### Finding among crystals of three elements a crystal with a given band gap

Among 12 crystals of three elements, the workflow searches for one with a band gap of 0.73 eV within 0.10 eV. The band gap is obtained from RPBE+D3 calculations in GPAW 26.7.0, one candidate at a time. The crystal structures used here were relaxed beforehand with PBE+D3(BJ).

For all candidates, the mean atomic mass is available before the search begins. The values are as follows.

```
candidate        mean atomic mass (u)
InSbTe3 (R3m)                   123.9
AlB3N4 (Pmm2)                    14.4
Mg2Br3Cl (Cm)                    54.0
AuSbS2 (P4mm)                    95.7
CuAuBr2 (P-4m2)                 105.1
CdSnO2 (P4mm)                    65.8
BiIO (P4/nmm)                   117.3
GaInTe2 (P-6m2)                 109.9
GaInSe2 (C2/m)                   85.6
SnSeS (P3m1)                     76.6
CuAgBr2 (P-4m2)                  82.8
Al2SeS (P-3m1)                   41.2
```

Among crystals of three elements, a higher mean atomic mass has mostly gone with a smaller band gap in earlier results. This trend guides the choice of candidates.

1. The search begins with InSbTe3, which gives 0.00 eV.
2. To bring the value up, the next candidate should have a lower mean atomic mass. The choice is CuAuBr2, at 105.1 u, which gives 0.41 eV.
3. From the last two points, a straight line predicts a mean atomic mass of roughly 90.4 u. The nearest remaining crystal is GaInSe2, with 85.6 u. It yields 0.74 eV.

The search is complete after three runs, because this crystal matches the target within the tolerance.